## Crystals of space group Pmma: identification of a crystal with a specified effective hole mass

Target: an effective hole mass of 0.51 mₑ within 0.07 mₑ, among 9 crystals of space group Pmma. Each candidate was calculated individually with PBE using VASP.

The table below lists the band gap of each candidate as known from earlier calculations.

| candidate | band gap (eV) |
|---|---|
| Si5Ge | 0.6 |
| LuYAl2O6 | 4.5 |
| LaTiNO2 | 0.8 |
| LuScAl2O6 | 3.7 |
| MgZnSnO4 | 1.3 |
| LaHfNO2 | 1.4 |
| ScTaPb2S6 | 0.5 |
| Sc2TaNbO8 | 2.2 |
| Li2BiSbO4 | 0.4 |

For crystals of space group Pmma, earlier results indicate that the effective hole mass tends to be larger when the band gap is larger. This was used to select the next candidate.

1. First, LaHfNO2 was calculated. The result is 0.62 mₑ.
2. To lower the result, a candidate with a smaller band gap was selected: MgZnSnO4, with 1.3 eV. It gives 2.83 mₑ.
3. MgZnSnO4 moved the result away from the target. The band gap thus does not fully govern the outcome, and the search was continued. Since the value exceeds the target, Li2BiSbO4 was taken next because of its smaller band gap of 0.4 eV. The result is 0.55 mₑ.

This crystal meets the criterion, and the search stops here.